### Searching over the pressure for a wanted mean nearest-neighbour distance of Ga2NCl (P-6m2)

For Ga2NCl (P-6m2), we want to find the pressure at which the mean nearest-neighbour distance comes to 2.2086 Å, within 0.0009 Å. We answer this with calculations using rev-vdW-DF2 in VASP 6.6.1. Only the following settings are open to us for calculations: 0, 2, 4 and 8 GPa. Any answer must come from one of these.

Our first calculation is at 0 GPa, and the result is 2.2179 Å. At this point the result is too high. Here a basic fact helps us: pressure usually brings the atoms closer together. Following it, we choose 4 GPa for the next run and obtain 2.2032 Å. A linear estimate from the last two runs puts the target at about 2.5 GPa. The nearest setting we can use is 2 GPa, which gives 2.2089 Å. We have reached 2.2086 Å within the tolerance, and the search ends here.